We search for the pressure at which the lattice parameter a of Ba2ZrHfTe6 (P-3m1) reaches 7.624 Å within 0.010 Å, computing each run with PBE in VASP. We restrict the calculations to the settings 0, 1, 2 and 3 GPa, since the setup admits no others.

At 1 GPa, the first calculation yields 7.734 Å.

The current value is too high. Since pressure usually shortens the lattice parameters, the search moves to 2 GPa, which gives 7.672 Å.

The last two runs define a line that meets the target at roughly 2.8 GPa. We take the nearest setting, 3 GPa, and get 7.617 Å.

The value falls within the tolerance. We stop the search.